This search aimed to find the biaxial strain in the (001) plane that brings the Fermi velocity of CuAu (P4/mmm) to 11.36 ×10⁵ m/s, within 0.04 ×10⁵ m/s. All runs used r2SCAN+D4 in VASP. Before these calculations, all structures had already been relaxed with PBE. Calculations could be set up at -2, -1, 0, +1 and +2 % and at no other settings.

We started at 0 %, which gave 11.92 ×10⁵ m/s.

Because the value was too high and one run gave no direction, we made a second run at -2 %. It came out at 11.38 ×10⁵ m/s.

This was within the tolerance, so the search ended after two runs.